**Finding the strain along [11-20] under uniaxial stress that gives C (R-3m) a set maximum zone-centre phonon frequency without LO shift**

We want the strain along [11-20] under uniaxial stress at which the maximum zone-centre phonon frequency without LO shift of C (R-3m) reaches 1630.5 cm⁻¹, within 2.0 cm⁻¹. LDA calculations in SIESTA answer this. We can run the calculation only at -1, -0.5, 0, +0.5 and +1 %.

We start at 0 %. The result is 1640.1 cm⁻¹. The result lies too high. A single run cannot show the trend. We test -1 % and get 1671.0 cm⁻¹.

We draw a straight line through the last two results. It hits the target near +0.31 %. We run at +0.5 %, the closest setting, and get 1631.7 cm⁻¹. This meets the target of 1630.5 cm⁻¹. The search ends.